We searched 10 crystals of three elements for one with an effective electron mass of 0.88 mₑ, within 0.03 mₑ. Each candidate was calculated in turn with rSCAN in VASP. Structural relaxation had been done with PBEsol before these calculations.

For each candidate, the minimum direct gap is known from earlier calculations, as shown in the following table.

```json
[
  {"candidate": "Hf3Ge3N8 (P-6)", "minimum direct gap (eV)": 2.08},
  {"candidate": "CdCO3 (Pnma)", "minimum direct gap (eV)": 2.89},
  {"candidate": "SrCO3 (Pnma)", "minimum direct gap (eV)": 5.00},
  {"candidate": "ZnGeN2 (R-3m)", "minimum direct gap (eV)": 1.53},
  {"candidate": "BaLiBi (P-6m2)", "minimum direct gap (eV)": 0.70},
  {"candidate": "Al3Ga4N7 (R3m)", "minimum direct gap (eV)": 2.95},
  {"candidate": "LiBiO3 (R-3)", "minimum direct gap (eV)": 1.79},
  {"candidate": "CsPbI3 (I4/mcm)", "minimum direct gap (eV)": 1.69},
  {"candidate": "GaBP2 (P3m1)", "minimum direct gap (eV)": 1.28},
  {"candidate": "LiSbS2 (P-3m1)", "minimum direct gap (eV)": 1.37}
]
```

We guided the choice by a trend seen in earlier results for crystals of three elements. Those with a larger minimum direct gap mostly show a larger effective electron mass.

CsPbI3 was calculated first. It gives 0.19 mₑ.

To raise the result, we chose SrCO3, whose minimum direct gap is larger (5.00 eV). This gives 1.00 mₑ.

To lower the result, we chose Al3Ga4N7, whose minimum direct gap is smaller (2.95 eV). This gives 0.24 mₑ.

The search ended without a match. From the results so far and the search rule, the wanted crystal should have a minimum direct gap between 2.95 eV and 5.00 eV. None of the untried candidates lies in this range. The closest result was that of SrCO3, with 1.00 mₑ.